We wish to know the biaxial strain in the (001) plane at which the density of Sr2TaAlO6 (P4/mmm) comes to 6.34 g/cm³, give or take 0.01 g/cm³. Calculations with SevenNet-l3i5, carried out in SevenNet, will settle the question. Only the settings 0, +0.5, +1 and +1.5 % can be computed. Intermediate values are not available.

Starting at 0 %, the result is 6.42 g/cm³. As the current value is too high and stretching a crystal usually lowers its density, the search moves to +0.5 %. This gives 6.38 g/cm³. Drawing a straight line through the two most recent results, we expect the target near +1.00 %. We therefore run at +1 %, the closest setting to hand, and obtain 6.34 g/cm³. This meets the target of 6.34 g/cm³ within the tolerance, and the search ends after three runs.